Which biaxial strain in the (100) plane gives TiMo3N4 (P2/m) a density of 8.443 g/cm³? A deviation of up to 0.010 g/cm³ is accepted. The density is calculated with r2SCAN in VASP 6.6.1. Runs are possible only at -2.4, -1.6, -0.8 and 0 %.

The first run, at 0 %, gives 8.207 g/cm³.
So far the result is too low. We know that stretching a crystal usually lowers its density. That points to −1.6 %, which gives 8.371 g/cm³.
Assuming a straight line through the last two runs, the target falls at about −2.30 %. The nearest setting, −2.4 %, gives 8.449 g/cm³.
Close enough to the target of 8.443 g/cm³. The search ends after three runs.